Effect of strain along [001] under uniaxial stress on the density of Ti4Si3Ge (Fmmm)

To find the strain along [001] under uniaxial stress that gives Ti4Si3Ge (Fmmm) a density of 4.79 g/cm³ (within 0.01 g/cm³), we ran a series of MACE-MPA-0 calculations in MACE 0.3.16. Only the settings -2.4, -1.2, 0, +1.2 and +2.4 % can be used here, so any value in between has to be judged from these runs.

We start at +1.2 %. This gives 4.82 g/cm³. At this point the result is too high. It is known that stretching a crystal usually lowers its density. Following that, the next run uses +2.4 %, and the value there is 4.79 g/cm³. This falls inside the tolerance, so no further runs are needed. In total the search took two runs.